At which biaxial strain in the (001) plane does the volume per atom of Cu3Ag3Sn2 (Pmm2) come to 16.39 Å³? We accept results within 0.02 Å³. The calculations use PBEsol in VASP. The runs are limited to -1, 0, +1 and +2 %.

The first run is at 0 %. It gives 16.14 Å³. The result was too low, so the setting had to change. From physics, stretching a crystal usually gives it more volume. This points to +2 %, which gave 16.38 Å³. This is within the tolerance, and the search is finished.